Adjustment of biaxial strain in the (001) plane to reach a set density for Ga2O3 (C2/m)

This search determined the biaxial strain in the (001) plane at which the density of Ga2O3 (C2/m) equalled 5.334 g/cm³ within 0.010 g/cm³, using GFN1-xTB in tblite. At no setting other than 0, +1, +2 and +3 % was a run possible.

The run at 0 % came first and gave 5.567 g/cm³. The value so far was too high. Since stretching a crystal usually lowers its density, the next run used +2 %, which gave 5.409 g/cm³.

The straight line through the two most recent results crossed the target near +2.9 %. At +3 %, the nearest available setting, the result was 5.330 g/cm³. This met the tolerance, and the search stopped after three runs.